The aim is to find the share of Si replaced by Ge at which Ti3IrSi4 (Pm) has a lattice parameter b of 3.7586 Å, to within 0.0004 Å. Calculations were performed with PET-MAD-S 1.6 using UPET. Results exist for the settings 0, 6.25, 12.5 and 25 % only. Intermediate settings were not computed.

Starting at 12.5 %, the value obtained is 3.7597 Å.

The value is higher than required. A second run, at 0 %, is needed to see which way it changes, and it gives 3.7579 Å.

From the last two points, a linear estimate puts the target at roughly 4.9 %. The nearest setting is 6.25 %, where the result is 3.7588 Å.

This value lies within the tolerance of the target, and the search stops after three runs.